Consider 10 crystals that contain chlorine. Using r2SCAN+D3(BJ) in VASP, we calculate the shear modulus candidate by candidate until one reaches 8.43 GPa within 0.40 GPa.

The mean nearest-neighbour distance of every candidate is already known from earlier calculations, and the values are collected in the following table.

| candidate | structure | mean nearest-neighbour distance (Å) |
|---|---|---|
| BeCl2 | Ibam | 2.0258 |
| Mg3I5Cl | P31m | 2.7445 |
| La2GeCl2 | R-3m | 2.9740 |
| MgCl2 | CdI2 type | 2.4904 |
| PCl3 | P6_3 | 2.0556 |
| HgCl | I4/mmm | 2.4579 |
| BeCl2 | CdI2 type | 2.2509 |
| Mg3ICl5 | P31m | 2.5272 |
| Mg2AsCl | P3m1 | 2.5134 |
| SnCl4 | P-43m | 2.2980 |

To guide the choice, we use what earlier results for crystals that contain chlorine show, namely that a larger mean nearest-neighbour distance usually comes with a higher shear modulus.

The first candidate is BeCl2 (CdI2 type), and its shear modulus comes out as 14.28 GPa.

We are above the target and therefore move to a smaller mean nearest-neighbour distance. For BeCl2 (Ibam), at 2.0258 Å, we find 8.35 GPa.

BeCl2 (Ibam) meets the target with 8.35 GPa, after two runs.